Finding the shear strain between [1-100] and [11-20] that gives Ge2SnN4 (R3m) the wanted minimum direct gap

For Ge2SnN4 (R3m), I want to know at which shear strain between [1-100] and [11-20] the minimum direct gap equals 2.137 eV to within 0.005 eV. I run GPAW 26.7.0 with HSE06@PBE at a series of settings to find out. I did not relax the structures in this step. They come from an earlier relaxation with PBEsol. Runs are possible only at 0, +1.2, +2.4 and +3.6 %, so the answer has to come from these settings.

My first calculation was at 0 %. The result is 2.156 eV. Since the first value, taken at one end of the available settings, was too high, the remaining candidates all lie on a single side. Next comes +1.2 %, and it gives 2.135 eV. This meets the target within the tolerance, so I concluded the search after two runs. An interpolation between the runs places the setting for exactly 2.137 eV near +1.09 %.